### Search among crystals of four elements for a target effective electron mass

Calculations with LDA in GPAW are made for one candidate at a time to find which of 15 crystals of four elements has an effective electron mass of 1.838 mₑ to within 0.040 mₑ.

The candidates and their minimum direct gaps, as obtained in earlier calculations, are listed here.

```
candidate   structure  minimum direct gap (eV)
CsPbBr2F       P4/mmm                      1.4
YScAl2O6        I-42m                      3.0
BaZr2PbO6          Cm                      3.8
Al3GaB2N6        P3m1                      3.6
Sr2HfSnO6        I4/m                      4.4
Hf2AgIrSn2        R3m                      1.2
RbKPb2O3         R-3m                      1.4
Al2In2As3P         Pm                      0.8
GaInSeS        P6_3mc                      0.8
MgHfB2O6          R-3                      5.0
BaCaHf2O6        Amm2                      3.9
ZrHfSn2S8        P3m1                      1.4
Sr3Ti2SnO9      P-3m1                      2.8
SrCaHf2O6        Amm2                      4.1
Al4GeSb2Se      I-42m                      0.7
```

The choice of candidates follows a trend seen earlier for crystals of four elements. Where the minimum direct gap is larger, the effective electron mass is mostly larger as well. The search begins with ZrHfSn2S8, for which the result is 0.551 mₑ. Too low. Moving to a larger minimum direct gap, Sr2HfSnO6 (4.4 eV) is calculated and yields 0.391 mₑ. The value for Sr2HfSnO6 went the wrong way, which shows that minimum direct gap is not all that counts. The search proceeds. Since the result is below target, MgHfB2O6 is chosen for its larger minimum direct gap of 5.0 eV. It gives 1.859 mₑ. The search ends here with this crystal. Total: three runs.